Calculations with PET-OMAD-S in UPET, made for one candidate at a time, are to find which of 10 crystals of space group P-3m1 has an elastic constant C44 of 182 GPa, within 6 GPa. For each candidate the formation energy is already known from earlier work of this kind and appears in the table that follows.

| candidate | formation energy (eV/atom) |
|---|---|
| Y3Si2Br | -0.9843 |
| ZrHf2C3 | -0.9837 |
| Hf2MoN3 | -1.3886 |
| Ta2Nb4C3 | -0.5810 |
| Al3Pt2 | -0.9797 |
| SnPb2S3 | -0.5214 |
| AlIn2N3 | -0.2442 |
| ZrCu2N2 | -0.5202 |
| Lu2ScZn9 | -0.1999 |
| AlGa2Bi3 | 0.1328 |

Since earlier results for crystals of space group P-3m1 mostly pair a higher formation energy with a lower elastic constant C44, the candidates are chosen accordingly.

1. Ta2Nb4C3 is taken first, with a result of 52 GPa.
2. The result is too low. The next candidate therefore has a lower formation energy: Hf2MoN3, at -1.3886 eV/atom, which gives 186 GPa.

This crystal is therefore the one sought, and the search ends.